To find which of 12 crystals that contain silicon reaches a mean nearest-neighbour distance of 2.4094 Å within 0.0300 Å, calculations with PBEsol in GPAW 26.7.0 are made candidate by candidate.

The following table gives the known mean atomic mass of each candidate.

| candidate | mean atomic mass (u) |
|---|---|
| PdSi (P2_13) | 67 |
| Nb3Si3C5 (Cm) | 38 |
| SiGeP2O (P2_1) | 36 |
| SiGe (P-3m1) | 50 |
| Mg4SiSn (P4/mmm) | 41 |
| Si3Ge (Cc) | 39 |
| TiTa3Zn2Si2 (Fmm2) | 97 |
| WSi (WC type) | 106 |
| Ni6SiGe2 (P-62m) | 58 |
| Pd2Ir2Si3Ge (Pm) | 94 |
| PtMoSi (half-Heusler) | 106 |
| Si5GeSnC5 (Cm) | 33 |

Since earlier results for crystals that contain silicon show a higher mean atomic mass mostly going with a larger mean nearest-neighbour distance, the candidates are chosen accordingly.

For Nb3Si3C5, the first candidate, the result is 1.9341 Å. The value falls short, so the choice falls on a higher mean atomic mass: Pd2Ir2Si3Ge (94 u) yields 2.4216 Å. The crystal thus meets the target within the tolerance, and the search ended.